# Target mean nearest-neighbour distance of AlGaIn4Sb6 (P3m1): scan over biaxial strain in the (0001) plane

We searched for the biaxial strain in the (0001) plane that brought the mean nearest-neighbour distance of AlGaIn4Sb6 (P3m1) to 2.727 Å, within 0.001 Å, using PET-MAD-S 1.6 calculations in UPET. Runs were limited to -2.4, -1.6, -0.8 and 0 %, and the answer was sought among these settings only.

A first run was made at 0 %. It gave 2.744 Å. Because stretching a crystal usually moves its atoms apart, a value that was too high pointed towards −1.6 %. The run at −1.6 % gave 2.727 Å. This was within the tolerance, and the search ended there.